I looked for a crystal among 13 crystals that contain oxygen whose effective hole mass is 1.84 mₑ to within 0.07 mₑ, computing one at a time with revPBE in FLEUR. The crystal structures used here were relaxed with PBEsol first.

Each candidate's minimum direct gap, from earlier calculations:

```
candidate,structure,minimum direct gap (eV)
HfTiPb2O6,P4/mmm,1.70
YNbO4,P-4m2,2.17
TiO2,I4_1/amd,2.50
Li2TaNbO6,R-3,3.07
Ag4SO,P-43m,0.90
GeSnCO,R3m,1.65
MgCdSn2O6,R3,1.99
HfSiSn2O8,Cmmm,2.34
ScAl2InO6,P-3m1,3.26
Au4SO,P-43m,1.17
ZnCdSn2O6,R3,1.47
Mg3Sn2O5,I4/mmm,1.33
ZrTiPb2O6,P4/mmm,1.70
```

Earlier results for crystals that contain oxygen show that a larger minimum direct gap mostly goes with a larger effective hole mass, which guides the choice here.

The first candidate is GeSnCO, with an effective hole mass of 0.56 mₑ.

As the value fell short of the target, Li2TaNbO6, whose minimum direct gap is larger at 3.07 eV, was calculated next and gave 1.81 mₑ.

It matches 1.84 mₑ, which ends the search after two runs.